In this protocol the strain along [110] under uniaxial stress is varied until the transverse strain of ZrCu (CsCl type), calculated with r2SCAN in VASP, matches 0.356 % within 0.040 %. The setup permits computations at -1, -0.5, +0.5 and +1 %, and no further settings are included in the series.

Starting at −0.5 %, we obtain 0.218 %. As the current result is too low and a crystal that is stretched in one direction usually shrinks across it, the search continues on the side this indicates, with −1 %. That run gives 0.432 %. The search ends without a setting that satisfies the tolerance. Settings −1 % and −0.5 % are neighbours and their results enclose the target of 0.356 %, yet both miss it by more than allowed. Interpolating linearly between them places the target near −0.82 %, while the closest actual result, 0.432 %, belongs to −1 %.